Calculations with PBEsol in VASP 6.6.1 are used to find the biaxial strain in the (010) plane at which the band gap of ZrSnO4 (Cmmm) equals 2.182 eV to within 0.030 eV. The search is confined to -3, -2, -1 and 0 %, since runs are possible at these settings only.

A first run at -2 % gives a value of 2.402 eV. This is too high, and the direction is not yet known. A second run at -1 % gives 2.266 eV. The last two runs, joined by a straight line, point to roughly -0.4 %. Run at 0 %: 2.120 eV. Between -1 % and 0 % there is no further setting to try, and the target of 2.182 eV sits between their results without either being close enough. The nearest value is 2.120 eV, from 0 %. Interpolation between the two points puts the target at about -0.4 %.